**How the biaxial strain in the (10-10) plane controls the mean nearest-neighbour distance of Si3GeSnC3 (P3m1)**

Our question concerns Si3GeSnC3 (P3m1): what biaxial strain in the (10-10) plane brings its mean nearest-neighbour distance to 1.997 Å, give or take 0.001 Å? To find out, we run PBEsol calculations in GPAW. You are limited to the settings -0.75, 0, +0.75 and +1.5 %, and no runs can be made at values in between.

A first run at 0 % gives a value of 1.988 Å. Since the value is too low and stretching a crystal usually moves its atoms apart, there is no need to test settings on the other side. The next run, at +1.5 %, produces 1.997 Å. That is close enough to the target of 1.997 Å, and the search stops after two runs.